WMo3Te8 (Pm): tuning the lattice parameter a through the pressure

Calculations with PBE+D3(BJ) in GPAW are used to find a pressure for WMo3Te8 (Pm). At that setting, the lattice parameter a should equal 6.2804 Å within 0.0060 Å. Calculations are available only at the following settings: 0, 2, 4 and 8 GPa.

A first calculation at 4 GPa yields 6.2461 Å. The current value is too low. We recall that pressure usually shortens the lattice parameters. This points to 2 GPa as the next setting, and the calculation gives 6.2771 Å. This lies within the tolerance of the target, so the search ends.